The biaxial strain in its plane at which the band gap of Sb4Te5Se (single layer) equals 0.785 eV within 0.010 eV is sought. Calculations are carried out with GLLB-SC in GPAW. The crystal structures used here had been relaxed beforehand with PBE. The available settings are limited to 0, +0.5, +1 and +2 %, and no runs are possible at other values.

The search is started at 0 %, where 1.039 eV is found.

The first run was made at the extreme setting of the range, and the value obtained there was too high. Only settings on one side remain, so +0.5 % is run next. It gives 0.973 eV.

A linear estimate places the target at about +1.92 %. Since +2 % is the nearest setting available, the next run is made there, with a result of 0.787 eV.

This result is accepted as within the tolerance, and the search is concluded.